We want to know at which share of Ti replaced by Hf the volume per atom of Ti3VO8 (C222) reaches 11.75 Å³, within 0.09 Å³. We answer this with PBEsol calculations in VASP. Runs are available at 0, 33.3, 66.7 and 100 % and at no other settings.

A first calculation at 0 % returns 11.16 Å³.

With the starting setting at the edge of what is available and its result below the target, the search can only proceed in one direction. It moves to 33.3 %, where the calculation returns 11.78 Å³.

That is within the tolerance, and the search stops here, after two runs in total.

By interpolation between the runs, exactly 11.75 Å³ would fall at roughly 31.7 %.